## Searching crystals that contain bismuth for a wanted maximum zone-centre phonon frequency without LO shift

Among 11 crystals that contain bismuth, we want one whose maximum zone-centre phonon frequency without LO shift is 110 cm⁻¹, within 20 cm⁻¹. The maximum zone-centre phonon frequency without LO shift comes from MACE-MPA-0 calculations in MACE, one crystal at a time. Earlier calculations provide one more number per candidate, the bulk modulus. See the table.

```
candidate   structure  bulk modulus (GPa)
CuAuSn6Bi2         C2               46.38
GaAu2BiO4       P-3m1               96.74
BiSbO4           Cmmm              145.03
BaSrBi4O12       P2/m               62.46
AgAuBi8          C222               50.00
YBiO4        I4_1/amd               97.89
LaGa2BiO6       P-3m1              136.68
Li2BiSbO6        P4/m              123.77
Bi4SbIO4         C2/m               49.53
ScRu2BiO6          R3              171.51
Li2VBiO6         P4/m              117.67
```

We use a trend from earlier results. In crystals that contain bismuth, a higher bulk modulus usually comes with a higher maximum zone-centre phonon frequency without LO shift.

1. The search begins with Bi4SbIO4, which gives 435 cm⁻¹.
2. This is too high. So we pick a crystal with a lower bulk modulus: CuAuSn6Bi2, with 46.38 GPa. It gives 129 cm⁻¹.

So this crystal is the one we wanted. We stop.